**Screening crystals that contain cobalt for a target transverse speed of sound**

Using EAM in LAMMPS, candidates from 11 crystals that contain cobalt are calculated one after another until one has a transverse speed of sound of 2.3 km/s, within 0.1 km/s.

The mean nearest-neighbour distance of each candidate, known from earlier calculations:

| candidate | structure | mean nearest-neighbour distance (Å) |
|---|---|---|
| Co5NiCu2 | P4/mmm | 2.50 |
| Fe4Co2NiPd | Pmma | 2.52 |
| CoNiPt2 | P2/m | 2.60 |
| CoAgAu2 | Pmm2 | 2.75 |
| CoNi2Cu | I-4m2 | 2.51 |
| Fe2CoPt | P-6m2 | 2.51 |
| AlCoNiPt | Pmm2 | 2.62 |
| CoNiPd2 | P2/m | 2.64 |
| Co3Cu3Pt2 | P4mm | 2.54 |
| FeCoNi2 | P4/mmm | 2.50 |
| CoNi4Cu | Cm | 2.49 |

Guide for crystals that contain cobalt, from earlier results: a larger mean nearest-neighbour distance mostly comes with a lower transverse speed of sound.

For FeCoNi2, the first candidate, the result is 2.7 km/s. The result exceeds the target, so the search moves to a larger mean nearest-neighbour distance: Co3Cu3Pt2 (2.54 Å) yields 2.0 km/s. A linear estimate gives a mean nearest-neighbour distance of about 2.52 Å. The closest remaining candidate is Fe4Co2NiPd, at 2.52 Å, with 2.2 km/s. With this result the search is complete: this crystal meets 2.3 km/s.